**Adjustment of biaxial strain in the (010) plane to set the mean nearest-neighbour distance of V2WMoTe8 (Pmm2)**

Calculations with rev-vdW-DF2 in VASP 6.6.1 were used to find the biaxial strain in the (010) plane giving V2WMoTe8 (Pmm2) a mean nearest-neighbour distance of 2.6932 Å, within 0.0010 Å. Only the settings -1.5, -0.75, 0, +0.75 and +1.5 % were available for the runs.

A first run at −1.5 % gave 2.6828 Å. The result up to this point was too low, and stretching a crystal usually moves its atoms apart. The search therefore went on with −0.75 %, which gave 2.6876 Å.

A linear estimate from the last two runs put the target at about +0.12 %. The run was made at 0 %, the nearest available, and gave 2.6932 Å. The result fell within the tolerance, and no further runs were needed.